We sought the biaxial strain in its plane at which the minimum direct gap of WS2 (single layer) reaches 1.290 eV, within 0.030 eV, using PBE+SOC calculations in FLEUR. The crystal structures used in these calculations had previously been relaxed at the PBE level. Runs can be carried out only at -2, -1, 0, +1 and +2 %, with no intermediate settings.

The first run, at 0 %, gives 1.544 eV. This is too high, and since a single run does not show which direction to take, a second run was made at −2 %, giving 1.825 eV. From a straight line through the last two points, the target should lie at roughly +1.8 %. The run at +2 %, the nearest setting available, yields 1.299 eV. This value is within the tolerance, so the search ends after three runs.